Among 12 films with (010) faces that contain selenium, a crystal is sought whose ionisation energy is 5.151 eV, to within 0.040 eV. For this purpose the ionisation energy is calculated candidate by candidate with PBEsol using VASP.

Earlier calculations provide the band gap for every candidate. These values are collected in the following table.

| candidate | crystal structure | film | band gap (eV) |
|---|---|---|---|
| Cd5Se2S3(010) | Cm | 8.4 Å | 1.530 |
| Pb5Te3Se2(010) | C2/m | 12.6 Å | 0.858 |
| HgPb3Te3Se(010) | Amm2 | 12.1 Å | 0.888 |
| ZnCdSe2(010) | Cm | 10.3 Å | 1.563 |
| Ga2Se3(010) | Cc | 11.7 Å | 1.254 |
| BiSbSe3(010) | Cc | 7.5 Å | 1.004 |
| Li2Ga2Se3S(010) | Cm | 7.9 Å | 1.366 |
| ZnHg3Te2Se2(010) | Cm | 6.6 Å | 0.881 |
| Ge3TeSeS(010) | Cm | 7.9 Å | 0.729 |
| HfTiSe4(010) | Pc | 12.9 Å | 0.545 |
| ZnCdSeS(010) | Pmc2_1 | 7.0 Å | 1.758 |
| MgZn3SeS3(010) | Cm | 7.8 Å | 2.633 |

Among films with (010) faces that contain selenium, earlier results indicate that the ionisation energy is mostly higher where the band gap is larger. The candidates are selected with this in mind. The calculation is first performed for Cd5Se2S3(010), yielding an ionisation energy of 5.871 eV. The value is too high. The next candidate is therefore Pb5Te3Se2(010), whose band gap is smaller, at 0.858 eV, and for which 4.514 eV is obtained. If the last two results are joined by a straight line, the target corresponds to a band gap of about 1.173 eV. Among the remaining crystals, Ga2Se3(010), at 1.254 eV, lies nearest. It yields 5.387 eV. A linear estimate from the last two results puts the target at a band gap of about 1.147 eV. The closest remaining candidate is BiSbSe3(010) (1.004 eV), for which 5.130 eV is obtained. The target of 5.151 eV is met within the tolerance, and the search among the crystals ends here.